**Finding the strain along [010] under uniaxial stress that gives CuAgO4 (Imma) a set uniaxial stress**

We want the strain along [010] under uniaxial stress at which the uniaxial stress of CuAgO4 (Imma) reaches 1.5 GPa, within 0.2 GPa. PBE calculations in VASP 6.6.1 answer this. We restrict the search to the settings we can compute, which are -2, -1, +1 and +2 %.

The first run, at -2 %, gives -2.3 GPa.

Here more stretching needs more tensile stress. Our result is too low, so +1 % is the sensible next step. It yields 1.1 GPa.

The last step goes the right way but not far enough. We move on to +2 %. It gives 2.1 GPa.

The target of 1.5 GPa sits between the results of +1 % and +2 %, two adjacent settings. Neither is close enough. So the search stops here. The nearer one is +1 %, which gives 1.1 GPa. A straight line between them meets the target at about +1.4 %.